To find the biaxial strain in the (11-20) plane that gives Al2Ga3InAs6 (P3m1) a volume per atom of 23.645 Å³ within 0.030 Å³, I ran a series of PBEsol calculations with VASP. Only a fixed set of settings could be run, namely -1, -0.5, 0, +0.5 and +1 %.

At +0.5 %, the first calculation yielded 23.793 Å³. The last result was too high, and because stretching a crystal usually gives it more volume, the following run used 0 %. It returned 23.630 Å³. This falls within the tolerance, and the search was complete.